Using VASP with LDA, runs at several settings were made to find the biaxial strain in the (001) plane at which the strain normal to the plane of ZrRu (CsCl type) is −0.77 %, within 0.20 %. Only the settings -2.4, -1.2, +1.2 and +2.4 % were available for the runs.

The search begins at −1.2 %, where the result is 0.93 %.
It is known that a crystal that is stretched in a plane usually gets thinner across it. As the current value was too high, this pointed towards +2.4 %, and that run returned −1.56 %.
A straight line through the last two runs reaches the target at about +1.3 %, so the next run was made at the nearest available setting, +1.2 %, which gives −0.83 %.
This is close enough to the target of −0.77 %, so the search ended after three runs.